We wish to determine the pressure for which FeCu6GeS8 (F-43m) has a net spin moment per atom of 0.152 μB, allowing a tolerance of 0.005 μB. Each trial is a calculation with PBEsol, carried out in VASP 6.6.1. Runs may be carried out at 0, 5, 10 and 20 GPa, and at no other settings.

At 5 GPa, the initial run gives 0.142 μB. The result lies below the target. To learn in which direction to move, we make a second run at 10 GPa and obtain 0.073 μB. The last step went in the wrong direction, so the next run is made on the other side, at 0 GPa. It gives 0.154 μB. This lies within the tolerance of the target, and the search ends here after three runs.